We ask at which biaxial strain in the (11-20) plane the volume per atom of ZrB2 (P6/mmm) reaches 9.966 Å³, within 0.030 Å³. We answer this with PET-OMat-S calculations in UPET. Calculations are available only at -2.4, -1.6, -0.8 and 0 %.

The initial setting is 0 %. It yields 10.295 Å³. The result to date is too high. The next step follows from the fact that stretching a crystal usually gives it more volume. Setting −0.8 % gives 10.157 Å³.

The last two runs define a straight line. This line meets the target at about −1.91 %. We use −1.6 %, the nearest available setting, and obtain 10.022 Å³. The last step went the right way but not far enough. We continue to −2.4 %. It gives 9.890 Å³. The target of 9.966 Å³ lies between the results for −2.4 % and −1.6 %. These are neighbouring settings. Neither result lies within the tolerance. The closest is −1.6 %, with 10.022 Å³. Linear interpolation reaches the target at about −1.94 %.